Band gap of Zn3CdTe4 (Pm) as a function of share of Zn replaced by Mg

Which share of Zn replaced by Mg brings the band gap of Zn3CdTe4 (Pm) to 2.424 eV? We accept results within 0.040 eV. Each run is done with VASP 6.6.1 at the HSE06 level. The geometries come from an earlier relaxation with PBEsol. Runs are only possible at 0, 33.3, 66.7 and 100 %.

Starting point: 33.3 %. This gives 1.990 eV. The result lies below the target. A second run at 100 % should show the direction. It gives 2.717 eV. A straight line through the last two points hits the target near 73 %. Running at 66.7 %, the closest setting, gives 2.397 eV. This value is close enough to the target of 2.424 eV. The search took three runs.